Which thickness of a film with (10-10) faces brings the minimum direct gap of ZnO (wurtzite) to 0.87 eV, give or take 0.03 eV? Runs with PBEsol in GPAW with local orbitals settle it. The available runs cover 5.6, 8.4, 11.2 and 14 Å and nothing in between.

At 8.4 Å, the first calculation yields 1.02 eV. To see which way the value moves after a first result that is too high, we add a run at 5.6 Å and obtain 1.32 eV.

That step went the wrong way, so the next run lies on the other side, at 11.2 Å. It gives 0.88 eV. This lies close enough to the target to end the search.